# Share of Sr replaced by Ca needed for a chosen maximum zone-centre vibration frequency in SrSe (rock salt)

I look for the share of Sr replaced by Ca that gives SrSe (rock salt) a maximum zone-centre vibration frequency of 143.98 cm⁻¹, within 2.00 cm⁻¹. Method: PET-OMAD-S, run in UPET. Runs are possible at 0, 25, 75 and 100 % only.

I start at 100 %. It gives 191.75 cm⁻¹. I started at one end of the available settings and the value was too high. Every remaining setting lies on one side. With 75 % the value is 187.76 cm⁻¹. Still short of the target. I move further, to 25 %: 159.19 cm⁻¹. The last step went the right way, only not far enough. At 0 % the result is 145.36 cm⁻¹. That meets the target of 143.98 cm⁻¹, and I end the search.